Among 11 crystals with the antifluorite structure, we seek one whose Debye temperature is 295.86 K, to within 20.00 K. Each candidate is calculated in turn with PBE, using VASP. The mean nearest-neighbour distance of each candidate is known from earlier calculations and is listed in the following table.

```
candidate,mean nearest-neighbour distance (Å)
Co2P,2.2317
Ga2Au,2.6865
Al2Cu,2.5054
In2Au,2.8973
Ru2P,2.4005
Na2S,2.8400
Mg2Sn,2.9484
In2Pt,2.8048
Al2Au,2.6233
Li2O,2.0031
Mg2Si,2.7539
```

For crystals with the antifluorite structure, earlier results indicate that the Debye temperature is mostly lower where the mean nearest-neighbour distance is larger. The choice of candidate is guided accordingly.

Starting with Li2O, we obtain 944.92 K. The result exceeds the target. We therefore turn to Na2S, whose mean nearest-neighbour distance is larger at 2.8400 Å, and obtain 362.55 K. Assuming a straight-line relation between the last two results, we arrive at a mean nearest-neighbour distance of about 2.9358 Å. Taking Mg2Sn, at 2.9484 Å the nearest remaining, we find 300.22 K. The value is within the tolerance of the target, and this crystal is the one sought.